Crystals that contain fluorine screened by band gap

We search 14 crystals that contain fluorine for a crystal whose band gap is 6.082 eV to within 0.300 eV. Each candidate is calculated separately with PBE, using SIESTA 5.4.2.

The following table collects the formation energy of the candidates, as obtained in earlier calculations.

```
candidate         structure  formation energy (eV/atom)
SrCaF4                 R-3m                     -4.0606
Y3SiGeF               P-4m2                     -1.2651
Mg3CdF8                P2/m                     -3.2587
BaBrF                P4/nmm                     -3.3761
Cs2ScInF6             Fm-3m                     -3.2502
PdF4                 I4_1md                     -1.2264
MgZnNF                 P3m1                     -1.1323
TaO2F                P4/mmm                     -2.9489
NaScF4                 R-3m                     -3.7945
Y3AlF12               Im-3m                     -3.9979
NbSe2F                 Amm2                     -1.2019
CsNaF3     cubic perovskite                     -2.3886
MgSc2N2F2             F-43m                     -2.3963
CuF2                 P2_1/c                     -1.5086
```

We can use a trend from earlier results for crystals that contain fluorine: those with a higher formation energy mostly show a smaller band gap.

We start with TaO2F, which gives 1.401 eV.

Since the result is below the target, the next candidate should have a lower formation energy. We choose Y3AlF12 (-3.9979 eV/atom), which gives 6.710 eV.

From a straight line through the two most recent results, the target corresponds to a formation energy of about -3.8738 eV/atom. The closest remaining crystal is NaScF4 (-3.7945 eV/atom), with a result of 6.094 eV.

After three runs, NaScF4 gives 6.094 eV, which meets the target of 6.082 eV.